Lattice parameter a among crystals with the half-Heusler structure

To find which of 9 crystals with the half-Heusler structure came to a lattice parameter a of 6.0683 Å, within 0.0500 Å, candidates were calculated singly in VASP with r2SCAN. The following table gives the known mean atomic mass of each candidate.

| candidate | mean atomic mass (u) |
|---|---|
| NiRuSi | 62.62 |
| RuMoSi | 75.03 |
| AlCoCu | 49.82 |
| VCoSi | 45.99 |
| TiAlAu | 90.61 |
| YPtSn | 134.23 |
| NaAgO | 48.95 |
| CePdSn | 121.75 |
| LiInGe | 64.80 |

Earlier results for crystals with the half-Heusler structure showed that those with a higher mean atomic mass mostly had a larger lattice parameter a, and this guided the choice of candidates. First, VCoSi was taken, giving a lattice parameter a of 5.3825 Å. The value lay below the target, so TiAlAu, with a higher mean atomic mass (90.61 u), followed. It gave 6.0678 Å. This crystal matched the target of 6.0683 Å, and the search was ended after two runs.